Workflow record: volume per atom of BaBiO3 (C2/m) controlled by biaxial strain in the (001) plane

The aim was to find the biaxial strain in the (001) plane at which the volume per atom of BaBiO3 (C2/m) reached 16.803 Å³, within 0.010 Å³. Calculations with r2SCAN in VASP were used to answer this. The workflow allowed runs at 0, +0.5, +1 and +1.5 % and at no other settings.

A first calculation was made at 0 %. The result was 16.616 Å³.

The current value was too low, and stretching a crystal usually gives it more volume. Accordingly, +0.5 % was chosen as the next setting. Its run gave 16.710 Å³.

From the last two runs, a linear estimate placed the target near +0.99 %. The nearest available setting, +1 %, gave 16.800 Å³.

The tolerance was met at this point, and the search ended.